At which strain along [001] under uniaxial stress does the density of WSe3 (P4/mbm) reach 5.02 g/cm³, within 0.01 g/cm³? Calculations with r2SCAN+D3(BJ) in VASP are used to find it. Calculations are limited to -3, -2, -1 and 0 %.

The search begins at 0 %, which gives 4.92 g/cm³.

The current value is too low. Since stretching a crystal usually lowers its density, the next run uses -2 %, which gives 4.98 g/cm³.

A straight line through the last two runs reaches the target at about -3.3 %. The nearest available setting is -3 %, which gives 5.02 g/cm³.

This matches the target within tolerance. Three runs in total.